### Sifting through crystals that contain hafnium in pursuit of a given band gap

The task is to find, among 12 crystals that contain hafnium, one with a band gap of 2.33 eV, give or take 0.09 eV. Candidates are calculated one by one with vdW-DF-cx in Quantum ESPRESSO. Each structure had first been relaxed with PBE+D3(BJ), a separate method from that used for the calculations themselves. Each candidate comes with a known mean atomic mass, listed here:

```
candidate,mean atomic mass (u)
HfCl4 (P2/c),64
HfPtTe4 (P2/m),147
Hf2SiGeTe8 (Cm),123
ZrHfSn2Se2S6 (P3m1),71
HfTiCl8 (P2),51
HfGeTe4 (Cmc2_1),127
HfW3S8 (P-6m2),82
HfTeS (P3m1),113
HfSnSeS3 (P3m1),79
Hf3Se2S4 (P-3m1),91
HfSiTe4 (Cmc2_1),119
Hf3Se2S4 (P3m1),91
```

Among crystals that contain hafnium, a higher mean atomic mass has usually gone together with a smaller band gap. That pattern steers the search. For HfPtTe4, the first crystal calculated, the band gap is 0.00 eV. Since the value is below the target, a crystal with a lower mean atomic mass comes next. Hf3Se2S4 (P-3m1), whose mean atomic mass is 91 u, yields 0.50 eV. That is too low, so the next candidate should have a lower mean atomic mass: HfTiCl8, with 51 u. It gives 2.37 eV. This is the crystal being sought, so the search ends here.